**Screening crystals of space group P4/mmm for a chosen bulk modulus**

The task is to find which of 13 crystals of space group P4/mmm has a bulk modulus of 84 GPa, within 6 GPa. The bulk modulus is calculated one candidate at a time with PBE+D3(BJ) in CP2K.

Here is the mean nearest-neighbour distance of each candidate, taken from earlier calculations:

```
candidate  mean nearest-neighbour distance (Å)
BaSr2PbO                                  2.86
Lu2SeS                                    2.73
CsRbI2                                    3.90
Sn2AsP                                    2.83
Ba2SrPbO                                  2.91
CsRbCl2                                   3.51
SrCaGe2O6                                 2.06
RbGeIBr2                                  3.01
Mg3ZnO4                                   2.12
RbSnIBr2                                  3.17
RbSrIBr2                                  3.25
BaCdO2                                    2.61
SrGe2PbO6                                 2.09
```

Among crystals of space group P4/mmm, a larger mean nearest-neighbour distance has mostly gone with a lower bulk modulus in earlier results. I used that to guide the choice.

For the first run I took CsRbCl2, and the result is 18 GPa. The result is below the target. I therefore moved to a crystal with a smaller mean nearest-neighbour distance, namely BaSr2PbO (2.86 Å), which gives 41 GPa. That is too low, so the next candidate should have a smaller mean nearest-neighbour distance: BaCdO2, with a mean nearest-neighbour distance of 2.61 Å. It gives 84 GPa. That is close enough to 84 GPa, so the search stops with this crystal.